Choice of pressure for a target change in volume per atom of KMg4As2P (P4/mmm)

Runs with PBEsol in Quantum ESPRESSO determine at which pressure the change in volume per atom of KMg4As2P (P4/mmm) comes to −8.329 %, within 0.300 %. The available settings are limited to 1, 2, 3 and 4 GPa.

The first run, at 4 GPa, gives −10.217 %. With the value of the first run too low at the extreme setting, the search can proceed in one direction only. It continues with 3 GPa, giving −8.228 %. This lies within the tolerance, and the search is complete.